The aim is to find which of 13 iron-doped crystals that contain ruthenium has a change in volume per atom of -0.429 %, within 0.060 %. The change in volume per atom is calculated with PBEsol in VASP, one candidate at a time.

Values of the distance to the site's neighbours for the candidates are known from earlier calculations and are collected below.

| candidate | crystal structure | defect | mean distance to neighbours (Å) |
|---|---|---|---|
| LaRuSi | P4/nmm | Fe-doped, cell of 24 atoms | 2.346 |
| IrRu | R-3m | Fe-doped, cell of 32 atoms | 2.672 |
| Co3Ru | P6_3/mmc | Fe-doped, cell of 24 atoms | 2.476 |
| RuSb2 | Pnnm | Fe-doped, cell of 24 atoms | 2.578 |
| Al6Ni3PtRu2 | P4/mmm | Fe-doped, cell of 48 atoms | 2.685 |
| Ru | fcc | Fe-doped, cell of 27 atoms | 2.649 |
| Ru3PbO8 | C2/m | Fe-doped, cell of 24 atoms | 1.903 |
| AlRu | CsCl type | Fe-doped, cell of 32 atoms | 2.606 |
| Al2CoRu | R-3m | Fe-doped, cell of 32 atoms | 2.684 |
| RuB2 | Pmmn | Fe-doped, cell of 24 atoms | 2.118 |
| Ru2P | antifluorite | Fe-doped, cell of 24 atoms | 2.422 |
| Al4CoPtRu2 | P4/mmm | Fe-doped, cell of 32 atoms | 2.504 |
| Al2Ru | I4/mmm | Fe-doped, −0.5% biaxial strain in the (001) plane, cell of 27 atoms | 2.753 |

The choice is guided by earlier results for iron-doped crystals that contain ruthenium, in which a larger distance to the site's neighbours was mostly accompanied by a larger change in volume per atom. The first calculation is made for Fe-doped RuB2 and yields -1.748 %. The value falls short of the target. The next choice is Fe-doped IrRu, which has a larger distance to the site's neighbours of 2.672 Å, and the calculation gives -0.443 %. Since this result is within the tolerance of the target value, the search among the candidates is complete.